I search for the pressure that brings the density of MgCl2 (R-3m) to 2.689 g/cm³ ± 0.010 g/cm³, calculating with r2SCAN+rVV10 in VASP 6.6.1. Runs are available at 0, 1, 2 and 4 GPa and at no other settings.

At 0 GPa, the result is 2.399 g/cm³. My current result is too low, and pressure raises the density. I therefore chose 2 GPa and obtained 2.567 g/cm³.

The linear estimate from the last two runs is about 3.5 GPa. I run the closest setting, 4 GPa, and get 2.686 g/cm³. It matches the target of 2.689 g/cm³ within the tolerance. Search complete.